Calculations with HSE06@PBE in GPAW 26.7.0 are run on one candidate at a time to find which of 11 crystals of space group P-3m1 has a minimum direct gap of 3.353 eV, within 0.200 eV. All structures were relaxed with PBE+D3(BJ) before these calculations.

Each candidate's mean atomic mass is known in advance:

```
candidate,mean atomic mass (u)
ZrHfO4,55.62
PtSnSe2S2,89.31
CaB2I8,97.90
HC,6.51
MgH2O2,11.66
W2Te3Se,138.24
ZnAl2SiO6,24.34
Hf2SnS6,74.23
ZrSn4Se10,90.38
PtSn2S6,69.43
Zr2Hf3S10,69.23
```

Earlier results suggest that, within crystals of space group P-3m1, the minimum direct gap is mostly smaller where the mean atomic mass is higher. This informs the next choice. Starting with Hf2SnS6, the calculated minimum direct gap is 2.502 eV. Below target. Next is Zr2Hf3S10, whose mean atomic mass is lower, at 69.23 u. It returns 2.579 eV. Too low, so the search moves to a lower mean atomic mass and takes ZrHfO4, with 55.62 u. The result is 6.287 eV. Search closed without a match. On the results so far and the rule guiding the search, the wanted crystal should have a mean atomic mass between 55.62 u and 69.23 u, but none of the untried candidates falls within that range. The nearest result was that of Zr2Hf3S10, at 2.579 eV.